To find the pressure that brings the band gap of Na4Br3Cl (Pm-3m) to 7.131 eV (within 0.010 eV), I ran a series of G0W0@PBEsol calculations with VASP. Before these calculations, the structures had been relaxed with a different method, PBEsol. You can't pick an arbitrary value here. Runs are possible only at 0, 0.5, 1, 1.5 and 2 GPa.

The run at 0 GPa is the starting point, and it yields 6.934 eV. Too low on the first try, and that try was already at one end of the range. So the remaining candidates all lie on one side, and the next run uses 0.5 GPa, giving 6.995 eV.

A linear estimate from the last two runs says about 1.61 GPa. So the next run is at 1.5 GPa, the nearest available, giving 7.124 eV. That is within the tolerance, so the search stops here.